The band gap of crystals of space group Cmcm and the choice of a candidate

The aim is to find, among 10 crystals of space group Cmcm, one with a band gap of 2.392 eV within 0.200 eV. Candidates are calculated one at a time with HSE06@PBE in GPAW 26.7.0. The structures used were those relaxed previously with r2SCAN, a separate method. The following table lists the mean atomic mass of each candidate, which is already known.

```
candidate   mean atomic mass (u)
Ta3N5                      76.61
LaY2TaO7                   55.42
CsAg2BrCl2                 83.24
InPbI3                    140.54
BaCaSO                     56.37
MgSO4                      20.06
ZrAl2O5                    28.15
CaSeO4                     30.51
BaZnSO                     62.69
La3NbO7                    56.51
```

For crystals of space group Cmcm, previous results indicate that the band gap is mostly smaller where the mean atomic mass is higher. Candidates are chosen accordingly.

First, MgSO4 is calculated, giving 7.839 eV. As the value is above the target, CsAg2BrCl2 is tried next, having a higher mean atomic mass (83.24 u). It yields 3.469 eV. The result exceeds the target, so the search turns to a higher mean atomic mass. With InPbI3, whose mean atomic mass is 140.54 u, the value is 2.450 eV. This matches the target of 2.392 eV within the tolerance, so the search is complete.